Finding the biaxial strain in the (001) plane that gives Ba2ScNbO6 (P4/mmm) a chosen density

The question is at which biaxial strain in the (001) plane the density of Ba2ScNbO6 (P4/mmm) reaches 5.99 g/cm³, within 0.02 g/cm³. We answer it with PBEsol calculations in the unnamed plane-wave code. The runs can only be carried out at the following settings: 0, +1.5, +3 and +4.5 %.

Run 1 is made at +3 %. Result: 5.87 g/cm³. Known from physics: stretching a crystal usually lowers its density. With the current value too low, the search moves to 0 % and obtains 6.13 g/cm³. A straight line through the last two runs reaches the target at about +1.6 %. The nearest available setting is +1.5 %, which gives 6.00 g/cm³. The target is reached within the tolerance after three runs, and the search is complete.